Which value of the pressure gives SiAsCl (Ima2) the required band gap

Here is a search problem. For SiAsCl (Ima2), at which pressure does the band gap come to 1.549 eV within 0.020 eV? The runs use HSE06@PBE in GPAW 26.7.0. The atomic positions and cell shapes were taken from a relaxation with PBE+D3(BJ). The available settings are limited to 0, 0.5, 1 and 1.5 GPa.

Run one is at 0 GPa and yields 1.725 eV. We began at one end of the range and got a value above the target. The search can only continue in one direction now. Trying 0.5 GPa gives 1.607 eV. We moved in the right direction, just not far enough. The next run, at 1 GPa, gives 1.506 eV. No setting meets the target. The neighbouring settings 0.5 GPa and 1 GPa give results on either side of 1.549 eV, yet both miss the tolerance. Of the two, 1 GPa comes closest with 1.506 eV. Drawing a straight line between them, we would expect the target at about 0.79 GPa.